Task: find the biaxial strain in the (10-10) plane at which the in-plane stress of SiC (P3m1) reaches -19.1 GPa, within 2.0 GPa. Calculations with PBE in VASP. Runs are available only at -3, -1.5, +1.5 and +3 %.

Initial setting -1.5 %, result -8.4 GPa. The result is too high, and more stretching needs more tensile stress. That points to -3 %, which was run next and gives -17.7 GPa. This is within the tolerance around the target of -19.1 GPa, so the search ends here after two runs.